This section looks for the share of I replaced by Cl that brings the mean nearest-neighbour distance of ZnTl2I4 (P2_1) to 2.669 Å within 0.020 Å. Each run is a PBE calculation in GPAW. Runs can only be done at the following settings: 0, 25, 50, 75 and 100 %.

Starting at 100 %, we obtain 2.553 Å. The first run, at the outermost setting, gave a value that is too low. With that, the search can only move in one direction. Next comes 75 %, with a result of 2.600 Å. Fitting a straight line to the last two points gives about 38 %. The closest setting we can use is 50 %, with a result of 2.659 Å. The result lies within the tolerance, which completes the search.